# Search of crystals that contain manganese for a specified value of volume per atom

Calculations with PBE in VASP 6.6.1 are carried out on 15 crystals that contain manganese, one at a time, to find one with a volume per atom of 8.299 Å³, within 0.800 Å³. The mean atomic mass is already known for each candidate and is listed in the following table.

```
candidate,mean atomic mass (u)
VMn (CsCl type),52.94
MnSi3 (Cu3Au type),34.80
MnSi4 (Im-3m),33.46
MnO (WC type),35.47
MnSi (zinc blende),41.51
MnH5 (R-3m),10.00
MnCl (CsCl type),45.19
Mn2RuSe4 (P6/mmm),75.26
MnPt (P4/mmm),125.01
MnS (I-4m2),43.50
MnCd2 (fluorite),93.25
Mn3B4 (F-43m),29.72
Mn3B4 (Cm),29.72
MnH4 (Cmmm),11.79
Na3Mn (Cu3Au type),30.98
```

Earlier results for crystals that contain manganese show that those with a higher mean atomic mass mostly have a larger volume per atom. This relation is used to guide the choice of candidates.

The first calculation is carried out for MnH5 and yields a volume per atom of 6.512 Å³. Since the result falls short of the target, the next candidate should have a higher mean atomic mass. MnH4, at 11.79 u, is selected and yields 8.848 Å³. This crystal meets the criterion, and no further candidates need to be examined.